### Which share of Mg replaced by Zn brings the volume per atom of MgF2 (rutile) to a set value?

We look for the share of Mg replaced by Zn that brings the volume per atom of MgF2 (rutile) to 11.609 Å³, with a tolerance of 0.030 Å³. Each run uses PET-OMAD-S in UPET. For this task, you pick your runs from 0, 25, 50, 75 and 100 % and from nothing else.

A first calculation at 0 % gives 10.986 Å³. Since the first run sits at an end of the available range and falls short of the target, the search continues on the one side that is left. The next run uses 50 % and gives 11.316 Å³. A straight line through the last two runs reaches the target at about 94 %. The nearest available setting is 100 %, which gives 11.626 Å³. This lies within the tolerance, so the search stops.